## Matching a required Debye temperature within a set of crystals that contain ruthenium

We are looking for a Debye temperature of 262.8 K, within 10.0 K, among 8 crystals that contain ruthenium. The Debye temperature is calculated for one crystal at a time, with SevenNet-l3i5 in SevenNet.

We start from the mean nearest-neighbour distance of the candidates, which earlier calculations provide:

```
candidate	structure	mean nearest-neighbour distance (Å)
Sr2ZrRuO6	P4/mmm	2.1886
FeCo6RuSi8	R3	2.3227
FeRu2Pb	Heusler	2.7208
Sr4TiRuO8	Cmmm	2.1257
RuSi3O8	Immm	1.8105
Ba3Ru2SnO9	Cmmm	2.2110
Ti2CoCu2Pt2Ru	Pmmm	2.6108
TiCo2RuSi8	P4/mmm	2.3725
```

Among crystals that contain ruthenium, a larger mean nearest-neighbour distance has mostly gone with a lower Debye temperature in earlier results, which tells us where to look. Our first calculation is for TiCo2RuSi8, and it gives a Debye temperature of 370.0 K. Too high a result points to a larger mean nearest-neighbour distance, and Ti2CoCu2Pt2Ru, at 2.6108 Å, is calculated next, yielding 299.1 K. Since the result exceeds the target, the next candidate has a larger mean nearest-neighbour distance. This is FeRu2Pb (2.7208 Å), which gives 232.3 K. The search ends without finding a suitable crystal. By our rule and the values computed so far, the mean nearest-neighbour distance should lie between 2.6108 Å and 2.7208 Å, yet none of the remaining candidates falls there. The closest result was for FeRu2Pb, which gave 232.3 K.